Among 11 crystals that contain lanthanum, I searched for one with a density of states near the Fermi level of 1.541 states/eV per atom, to within 0.030 states/eV per atom, calculating candidates one by one with PBE in SIESTA. I used structures relaxed with PBEsol as input for these calculations.

Below are the candidates with their known mean atomic mass.

| candidate | structure | mean atomic mass (u) |
|---|---|---|
| LaCo5 | P6/mmm | 72.26 |
| La2TiFeO6 | Fm-3m | 47.75 |
| La2NiSiO6 | P4/mmm | 46.06 |
| LaCoCuSi2 | I-4m2 | 63.51 |
| La2TiCoO6 | P4/mmm | 48.06 |
| LaMg2Mn | P4/mmm | 60.61 |
| LaFeNi4 | P-6m2 | 71.59 |
| LaRu3Si2 | P6/mmm | 83.05 |
| LaMgBN | P4/nmm | 47.01 |
| LaTaGe2O6 | P4/mmm | 56.11 |
| La2VPtO6 | P4/mmm | 61.98 |

For crystals that contain lanthanum, earlier results suggest that the density of states near the Fermi level is mostly higher when the mean atomic mass is higher. I pick the next candidate with this in mind. My first calculation is for La2TiFeO6. The result is 0.246 states/eV per atom. Too low, so I move to a higher mean atomic mass and pick LaCo5 (72.26 u). The result is 1.520 states/eV per atom. This is the crystal I was looking for.